# Finding a crystal with a wanted Young's modulus among crystals that contain lithium

Among 8 crystals that contain lithium, which has a Young's modulus of 22.7 GPa? We accept a deviation of 5.0 GPa. The Young's modulus comes from SevenNet-0+D3(BJ) calculations in SevenNet, one candidate at a time.

From earlier calculations, the candidates have these mean nearest-neighbour distances:

| candidate | structure | mean nearest-neighbour distance (Å) |
|---|---|---|
| LiInBr4 | Cmmm | 2.6732 |
| SrLi3ScTe4 | P-43m | 2.8468 |
| Li8GeO6 | R-3 | 1.9096 |
| LiTa2CuO6 | R-3 | 1.9947 |
| LiInO2 | P4_12_12 | 1.9725 |
| LiBS2 | I-42d | 2.0536 |
| Li6LaYBi4 | P2/m | 2.8536 |
| NaLi3Ta2Nb2O12 | Cm | 1.9124 |

In crystals that contain lithium, a larger mean nearest-neighbour distance tends to come with a lower Young's modulus. Earlier results show this, and it steers the next pick.

We start with LiBS2, which gives 57.4 GPa. We need to come down, so we choose LiInBr4, whose mean nearest-neighbour distance is larger, at 2.6732 Å. This gives 25.0 GPa. The target was 22.7 GPa, and this crystal meets it. We stop after two runs.